Searching crystals that contain nitrogen for a target longitudinal speed of sound

Which of the 12 crystals that contain nitrogen has a longitudinal speed of sound of 4.1 km/s, within 0.1 km/s? To answer this, candidates were calculated one after another with SevenNet-l3i5 in SevenNet. Prior calculations have established the volume per atom of all the candidates, and we summarise them as follows.

```
candidate	structure	volume per atom (Å³)
Ti2VCN2	I4mm	9.52
VMo2N3	R32	9.74
Hf4TiN5	R-3m	11.32
Nb3Al3N8	Pm	13.69
Zr2HfNbN4	I-4m2	11.79
AlGa5SbN5	Cm	14.79
Ga2InN3	P6_3mc	13.15
NbN	rock salt	11.04
ZrHfWN3	P3m1	11.47
VAl3N	Pm-3m	12.89
MgGeN2	R-3m	9.79
Ta4CN3	Pm-3m	10.87
```

In previous work on crystals that contain nitrogen, crystals with a larger volume per atom were found for the most part to have a lower longitudinal speed of sound. This observation informed the order in which candidates were examined.

1. The initial candidate was NbN, whose longitudinal speed of sound came out at 6.8 km/s.
2. With the result above the target, the search moved to AlGa5SbN5, whose volume per atom is larger at 14.79 Å³, and obtained 4.1 km/s.

This crystal thus satisfies the target of 4.1 km/s and concludes the search.